Sought is the share of Pb replaced by Hf at which PbO2 (rutile) has a lattice parameter a of 4.8891 Å (within 0.0060 Å). Calculations with r2SCAN in the unnamed code are used for this. No settings other than 0, 25, 50 and 75 % are accessible for the runs.

A starting run at 75 % yields 4.8746 Å. Too low a value was returned by the first run, made at an extreme setting. This left settings on a single side, of which 25 % was taken next. It gave 4.9365 Å. With the target between the values at 25 % and 75 %, 50 % is chosen. This yields 4.8908 Å. The result lies close enough to the target, and no further runs are needed. In total, three runs were made.